The task is to find the strain along [11-20] under uniaxial stress that brings the volume per atom of NiS2 (P6_3mc) to 16.049 Å³, within 0.010 Å³. Each run uses r2SCAN+D3(BJ) in the unnamed plane-wave code. Runs are possible at -3.6, -2.4, -1.2 and 0 % only.

Starting at -3.6 %, the calculation gives 15.916 Å³. The current value is too low. It is known that stretching a crystal usually gives it more volume. This points the search to -1.2 %, and the run there gives 16.048 Å³. This meets the target of 16.049 Å³ within the tolerance, so no further run follows.